We search for the biaxial strain in the (11-20) plane that sets the volume per atom of Ga2O3 (R-3c) to 10.36 Å³ within 0.01 Å³. Each run uses GFN1-xTB in tblite 0.8.0. Calculations are available only at -1.5, -1, -0.5 and 0 %.

Our first run uses 0 % and returns 10.42 Å³. The result to date is too high. The next step follows from the fact that stretching a crystal usually gives it more volume. Setting -0.5 % gives 10.36 Å³. The search is complete after two runs, as this result lies within the tolerance.